At which biaxial strain in the (0001) plane the in-plane stress of LaSb5O12 (R-3m) comes to -3.110 GPa, within 0.600 GPa, is settled here by calculations with PBEsol in Quantum ESPRESSO 7.5. Only the settings -2.4, -1.2, +1.2 and +2.4 % were available for the runs.

The first run, at +2.4 %, gives 5.247 GPa.

It is known that more stretching needs more tensile stress. With the present value too high, the next run therefore uses -1.2 %, which yields -2.983 GPa.

This is within the tolerance, so the search ends here.